Biaxial strain in the (010) plane required for a specified maximum zone-centre phonon frequency without LO shift in MoB (Cmcm)

The task is to determine the biaxial strain in the (010) plane that brings the maximum zone-centre phonon frequency without LO shift of MoB (Cmcm) to 711.5 cm⁻¹ within 3.0 cm⁻¹. All runs use HSE06 in the unnamed plane-wave code. Runs are available only at the following settings: -0.5, 0, +0.5 and +1 %.

A first calculation at +1 % returns 661.1 cm⁻¹. The first run used an end setting of the range and the result was too low. Only settings on one side remain. The next run uses 0 %, which gives 695.1 cm⁻¹. From a straight line through the two latest results, the target falls at roughly -0.48 %. The closest available setting is -0.5 %. It yields 712.1 cm⁻¹. This satisfies the tolerance, so no further runs are needed. Total: three runs.

Runs described above, in the order in which they were made:

| strain (%) | max. phonon at Γ, no LO shift (cm⁻¹) |
|---|---|
| 1 | 661.1 |
| 0 | 695.1 |
| -0.5 | 712.1 |